## Matching a desired effective electron mass within a set of crystals that contain gallium

The task is to pick, from 15 crystals that contain gallium, a crystal with an effective electron mass of 0.064 mₑ within 0.010 mₑ. We calculate the effective electron mass with optB88-vdW in SIESTA, one candidate at a time.

The following table gives the band gap of the candidates, as found in earlier calculations.

| candidate | structure | band gap (eV) |
|---|---|---|
| AlGa2N3 | I-4m2 | 2.320 |
| AlGa2P3 | P6_3mc | 1.379 |
| Ga3InSe2S2 | P3m1 | 0.655 |
| LuAlGa2S6 | R3 | 1.010 |
| GaBiTeSe2 | Cm | 0.369 |
| AlGa2As3 | P6_3mc | 0.345 |
| Ga2TeSe | Cm | 0.364 |
| AlGaInP3 | P3m1 | 0.769 |
| Al2GaInN4 | Pm | 1.658 |
| GaAgO2 | R-3m | 0.538 |
| GaInS2 | R3m | 0.673 |
| Ga3InB2N6 | P3m1 | 0.953 |
| Ga2InN3 | I-4m2 | 0.536 |
| GaF3 | R-3c | 4.639 |
| Sc2GaInO6 | R3 | 2.953 |

For crystals that contain gallium, a larger band gap mostly goes with a larger effective electron mass, as earlier results show. We use this to choose among the candidates. Starting with AlGa2P3, we obtain 0.325 mₑ. This is too high, so we turn to a crystal with a smaller band gap: AlGa2As3, with 0.345 eV. It gives 0.028 mₑ. A straight line through the last two results puts the target at a band gap of about 0.470 eV. Of the remaining candidates, Ga2InN3 comes nearest with 0.536 eV, and it gives 0.067 mₑ. This is the crystal we wanted, and the search ended after three runs.